Which of the crystals of space group P2 meets a target effective hole mass?

From a pool of 9 crystals of space group P2, one candidate at a time is calculated with LAK in VASP 6.6.1, with the goal of finding an effective hole mass of 0.365 mₑ to within 0.070 mₑ. All structures had been optimised with r2SCAN before the present calculations.

The band gap of each candidate, known from earlier calculations, is listed below.

```
candidate,band gap (eV)
LaLuTaNbO8,4.1
In8As5P3,0.9
La2TaNbO8,4.1
Ga8As5P3,1.9
Al8As5P3,2.1
Y2TaNbO8,4.1
YScTaNbO8,4.3
Lu2TaNbO8,4.1
LuYTaNbO8,4.1
```

Earlier results for crystals of space group P2 indicate that those with a larger band gap mostly also have a larger effective hole mass, and this trend guides the choice of candidates.

The first candidate, LaLuTaNbO8, gives an effective hole mass of 2.007 mₑ. The result is above the target, so Al8As5P3, with a smaller band gap of 2.1 eV, is calculated next and gives 0.331 mₑ. As this matches the target within the tolerance, the crystal sought has been found and the search terminates.